The aim was to find the biaxial strain in the (010) plane at which the density of CuC2S2N2 (P-1) reached 2.519 g/cm³, within 0.006 g/cm³. Each run was a vdW-DF-cx calculation in SIESTA 5.4.2. Runs were possible only at -1, 0, +1 and +2 %.

The search began at 0 %, which gave 2.557 g/cm³.

The last value was too high. The next setting, +2 %, was taken from the side indicated by the fact that stretching a crystal usually lowers its density, and the run gave 2.477 g/cm³.

A linear estimate from the last two runs put the target at about +0.9 %, so the next run was at +1 %, the closest setting available. It gave 2.518 g/cm³.

Since this lay within the tolerance, the search was complete.